Target: a maximum atomic spin moment of 3.388 μB, tolerance 0.100 μB, among 8 crystals that contain hafnium. The calculations use WC in SIESTA 5.4.2 and treat one candidate at a time. The geometries are those relaxed beforehand with PBE. Each candidate already has a calculated density of states near the Fermi level. The values are these:

| candidate | DOS within 0.2 eV of the Fermi level (states/eV per atom) |
|---|---|
| HfFe2PbO6 (R32) | 0.6 |
| ZrHfCrN3 (I4mm) | 0.3 |
| Hf2CoNi3Si4 (C222) | 0.6 |
| Hf3Co3Si2Ge (P-62m) | 0.7 |
| BaHfFe2O6 (R32) | 0.5 |
| ZrHfCo6B (P4mm) | 0.8 |
| CaHfFe2O6 (R32) | 0.5 |
| SrHfFe2O6 (R32) | 0.6 |

Earlier results on crystals that contain hafnium guide the selection. Where the density of states near the Fermi level is higher, the maximum atomic spin moment is mostly smaller.

We start with HfFe2PbO6. Its maximum atomic spin moment comes out as 3.228 μB. The result falls short of the target. We move to a lower density of states near the Fermi level and pick BaHfFe2O6 (0.5 states/eV per atom), which gives 3.324 μB. This crystal is the one the search looks for, and the search ends after two runs.